For InBPN (P3m1), the aim is a minimum optical phonon frequency of 122.80 cm⁻¹ within 0.40 cm⁻¹. The pressure is varied, and each setting is calculated with PBE+D3 in CP2K. Only the settings 0, 4, 8 and 12 GPa were available for the runs.

A first calculation at 0 GPa gives a value of 130.93 cm⁻¹.

With the first run at the extreme setting and its value too high, there is no room to move outward. The search proceeds with 4 GPa and obtains 128.97 cm⁻¹.

Going further in the same direction, to 12 GPa, gives 122.84 cm⁻¹.

The result is close enough to the target of 122.80 cm⁻¹, and the search stops after three runs.